Using rSCAN in Quantum ESPRESSO, we calculate the band gap of BaTiO3 (R3m) at several settings of the strain along [0001] under uniaxial stress, looking for the one that gives 2.784 eV within 0.020 eV. The geometry of each crystal comes from an earlier relaxation with PBEsol, a separate method. Runs are available at -4.5, -3, -1.5 and 0 % and at no other settings.

A first calculation at -1.5 % yields 2.731 eV. This falls short of the target. To find out which way to move, we make a second run at -4.5 %, which gives 2.439 eV. The last step went the wrong way, so we go to the other side, to 0 %. This gives 2.840 eV. The search ends without a match. The settings -1.5 % and 0 % sit next to each other, and the target of 2.784 eV falls between their results, yet both miss the tolerance. Of the two, -1.5 % comes closest with 2.731 eV. If we draw a straight line between the two results, it meets the target at roughly -0.8 %.

To close this part, the following table gathers all the runs in the order they were carried out.

| strain (%) | band gap (eV) |
|---|---|
| -1.5 | 2.731 |
| -4.5 | 2.439 |
| 0 | 2.840 |